Task: among 14 crystals of space group P2/c, find one with a band gap of 2.5 eV (tolerance 0.2 eV). Method: PBEsol, in VASP 6.6.1, one candidate per run. The mean nearest-neighbour distance of each candidate is known from earlier calculations:

| candidate | mean nearest-neighbour distance (Å) |
|---|---|
| ScTaO4 | 1.9554 |
| ZrVSi4 | 2.5081 |
| NbInO4 | 1.9544 |
| Ti2SiGe3 | 2.5875 |
| ZrGeO4 | 1.9148 |
| Hf2N2O | 2.0755 |
| GdTaO4 | 1.9858 |
| Sc3InN4 | 2.2111 |
| YTaO4 | 1.9781 |
| LiGaSeS | 2.5046 |
| NbGaO4 | 1.9199 |
| HfSnO4 | 2.0392 |
| LuTaO4 | 1.9665 |
| LiLuF4 | 1.9649 |

Earlier results for crystals of space group P2/c show that those with a larger mean nearest-neighbour distance mostly have a smaller band gap. This guides the choice among the candidates.

First candidate: YTaO4, with a band gap of 4.0 eV. The result exceeds the target. Next: Hf2N2O, whose mean nearest-neighbour distance is larger (2.0755 Å). Result: 2.0 eV. A straight line through the last two results puts the target at a mean nearest-neighbour distance of about 2.0511 Å. Nearest among those left: HfSnO4 (2.0392 Å), which gives 3.3 eV. The search stops here with no crystal found for the target of 2.5 eV. By the rule of the search and the results so far, the mean nearest-neighbour distance must lie between 2.0392 Å and 2.0755 Å, but every untried candidate lies outside this range. The closest result was that of Hf2N2O, 2.0 eV. Total: three runs.